Calculations with PBE in GPAW are used, one candidate at a time, to find which of 11 films with (10-10) faces has a maximum atomic spin moment of 2.983 μB to within 0.090 μB.

Earlier calculations give the density of states near the Fermi level of each candidate, as listed below.

| candidate | crystal structure | film | DOS within 0.2 eV of the Fermi level (states/eV per atom) |
|---|---|---|---|
| CrTe(10-10) | NiAs type | 10.7 Å | 0.46 |
| FeTe(10-10) | NiAs type | 7.1 Å | 1.29 |
| CoRu3(10-10) | – | 9 Å, Co at the surface | 1.29 |
| CoCu(10-10) | P-3m1 | 6.5 Å | 0.82 |
| VP(10-10) | NiAs type | 8.1 Å | 0.82 |
| FeSe(10-10) | wurtzite | 10.1 Å | 0.68 |
| NbMnP2(10-10) | P-3m1 | 5.7 Å | 0.65 |
| NiPt(10-10) | R-3m | 3.9 Å | 1.77 |
| Fe2Ni(10-10) | P-3m1 | 10.5 Å | 1.07 |
| CrGeTe2(10-10) | P-3m1 | 7.2 Å | 0.32 |
| CoAg(10-10) | R-3m | 6.3 Å | 1.14 |

As earlier results for films with (10-10) faces show, those with a higher density of states near the Fermi level tend to have a smaller maximum atomic spin moment, which serves as a guide in choosing candidates. A first calculation for CoAg(10-10) yields 1.859 μB. Next comes NbMnP2(10-10), chosen for its lower density of states near the Fermi level of 0.65 states/eV per atom because the last result was too low, and it yields 2.946 μB. This crystal is therefore the one that was sought.